Locating the biaxial strain in the (0001) plane at which ZrTe2 (CdI2 type) attains a target volume per atom

The aim is to find the biaxial strain in the (0001) plane that brings the volume per atom of ZrTe2 (CdI2 type) to 29.176 Å³ with a tolerance of 0.070 Å³. Calculations are carried out at the PBE+D3(BJ) level in VASP 6.6.1. The search is restricted to the discrete settings 0, +0.75, +1.5 and +2.25 %.

An initial run at 0 % yields 28.332 Å³.

The result to date is too low. It is established that stretching a crystal usually gives it more volume, so the search continues with +0.75 %, for which a value of 28.671 Å³ is obtained.

The last step moved in the right direction but not far enough, so the next run is at +2.25 %, further along. It gives 29.338 Å³.

As the target is enclosed by the runs at +0.75 % and +2.25 %, we proceed to +1.5 %, between them, and obtain 29.002 Å³.

Although the results for the adjacent settings +1.5 % and +2.25 % enclose the target of 29.176 Å³, neither is sufficiently close. The search therefore ends without a match, the best result being 29.338 Å³ for +2.25 %. Interpolating linearly gives an estimate of roughly +1.89 %.

A chronological summary of all runs discussed above is provided in the table that follows.

```
strain (%),volume per atom (Å³)
0,28.332
0.75,28.671
2.25,29.338
1.5,29.002
```